# Choosing the biaxial strain in the (0001) plane for a target density in Ga2In2TeSe3 (P3m1)

Our goal here: a density of 5.508 g/cm³ for Ga2In2TeSe3 (P3m1), within 0.010 g/cm³, by choosing the right biaxial strain in the (0001) plane. All runs are done with PET-MAD-S 1.6+D3(BJ) in UPET. The settings we are able to run are -2.4, -1.6, -0.8 and 0 %, and no others.

Starting at 0 %, we obtain 5.371 g/cm³. The result so far is too low. Since stretching a crystal usually lowers its density, the next run uses −0.8 %, which gives 5.436 g/cm³. Drawing a straight line through the last two results, the target lies near −1.69 %. The nearest available setting, −1.6 %, gives 5.502 g/cm³. This is within the tolerance of the target, so the search stops here.